Among 9 crystals of space group P-4m2, the one with a minimum direct gap of 1.72 eV, within 0.05 eV, is sought. Candidates are calculated one after another with HSE06@PBE, using GPAW. Before these calculations, the structures had been relaxed with PBE. The following table gives the known mean atomic mass of every candidate.

```
candidate     mean atomic mass (u)
ZrHfSe4                         98
Zn2TeS                          73
ZrHfO4                          56
Al2Ga3InN6                      38
Mg4Te3S                         64
Be2TeSe                         56
Cs2Ge2Br3Cl3                    76
CdZnS2                          60
ZrHfS4                          66
```

Previous results for crystals of space group P-4m2 show mean atomic mass and minimum direct gap varying in opposite directions in most cases, those with a higher mean atomic mass having a smaller minimum direct gap. This was used to direct the search.

For the first candidate, ZrHfS4, the minimum direct gap comes out as 1.92 eV. Since the result is too high, Zn2TeS is chosen next for its higher mean atomic mass of 73 u. Its calculated value is 1.74 eV. This crystal is therefore the one sought.